## Picking a crystal with a given mean nearest-neighbour distance from crystals that contain carbon

The question here is which of 12 crystals that contain carbon has a mean nearest-neighbour distance of 2.4775 Å, within 0.0400 Å. We calculate the mean nearest-neighbour distance for one candidate at a time with OFR2 in VASP 6.6.1.

The table below gives the mean atomic mass of each candidate, which is known beforehand.

| candidate | mean atomic mass (u) |
|---|---|
| Hf2AlC (R-3m) | 98.99 |
| Ti2AlC (R-3m) | 33.68 |
| Mo3PC2 (R32) | 57.14 |
| MoC (WC type) | 53.98 |
| Hf2InC (P6_3/mmc) | 120.95 |
| Nb5C2N3 (P-6m2) | 53.06 |
| ZnCN2 (R-3m) | 26.35 |
| TaC (WC type) | 96.48 |
| Hf2PbC (P6_3/mmc) | 144.05 |
| YScC3N6 (Cm) | 23.09 |
| Mo2AsC (Pmm2) | 69.71 |
| Cr2Al2C3 (C2/m) | 27.71 |

For crystals that contain carbon, earlier results suggest that the mean atomic mass and the mean nearest-neighbour distance tend to rise together: a higher mean atomic mass mostly means a larger mean nearest-neighbour distance. That guides which candidate to try.

Starting with ZnCN2, we get 1.4713 Å. That is too low, so we pick a crystal with a higher mean atomic mass next: Hf2PbC, whose mean atomic mass is 144.05 u. It gives 2.4804 Å. This crystal meets the target of 2.4775 Å within the tolerance, and the search ends.